Using r2SCAN in VASP 6.6.1, we calculate the band gap of 10 crystals that contain gallium one by one until one reaches 1.91 eV, within 0.20 eV.

For all candidates the mean atomic mass is known beforehand. The table below gives it.

| candidate | mean atomic mass (u) |
|---|---|
| Ga6SbAsP4 (C222) | 62 |
| MgGaAu2 (P6_3/mmc) | 122 |
| V3GaCo4 (I4/mmm) | 57 |
| Al4GaAs3P2 (I-4m2) | 46 |
| AlGa2InSb3P (P1) | 85 |
| Mg3AlGaO6 (R3m) | 24 |
| GaInBiAs (P-4m2) | 117 |
| GaAl3N4 (Cm) | 26 |
| KNaAlGaTe4 (I222) | 84 |
| Ga5InAs5P (Cm) | 72 |

For crystals that contain gallium, previous results suggest a simple guide: where the mean atomic mass is higher, the band gap is mostly smaller. The candidates are picked with this in mind. The search starts with Ga5InAs5P, which gives 0.87 eV. Since the result lies below the target, we turn to a crystal with a lower mean atomic mass. This is Al4GaAs3P2, at 46 u, and it gives 1.82 eV. With this result the search is complete, and this is the crystal that was looked for.